# Adjustment of the width of the top valence band of BaAg2GeS4 (I-42m) by variation of isotropic strain

This section determines the isotropic strain required for BaAg2GeS4 (I-42m) to reach a width of the top valence band of 1.54 eV within 0.01 eV. All runs were performed in the unnamed plane-wave code at the PBEsol level. Calculations are available only at -3, -2.25, -1.5, -0.75 and 0 %.

The first run, at −1.5 %, gave 1.46 eV. A value below the target was obtained, and one run alone gives no direction, so 0 % was tried next, with the result 1.42 eV. This moved away from the target. The direction was therefore reversed, and −2.25 % gave 1.48 eV. The last step went in the right direction but not far enough, so the next run was made further on, at −3 %. It gave 1.54 eV. The required value of 1.54 eV is reproduced within the tolerance. No further settings were tried.